Task: set the pressure so that the lattice parameter a of MgZnO2 (P3m1) is 3.239 Å, within 0.005 Å. Method: MACE-MPA-0. Program: MACE 0.3.16. The available settings are 0, 2.5, 5 and 10 GPa. No other setting can be run.

First run at 0 GPa. Result: 3.286 Å.

The value is too high. We know that pressure usually shortens the lattice parameters. So we move to 2.5 GPa. The result is 3.269 Å.

A linear estimate from the last two runs gives about 6.9 GPa. The run is made at 5 GPa, the nearest setting. Result: 3.253 Å.

Not far enough yet. Going further, to 10 GPa, gives 3.227 Å.

Settings 5 GPa and 10 GPa are neighbours. Their results bracket 3.239 Å, but neither lies within the tolerance. No setting in between is available. Best result: 10 GPa, with 3.227 Å. Estimate from a straight line: about 7.7 GPa.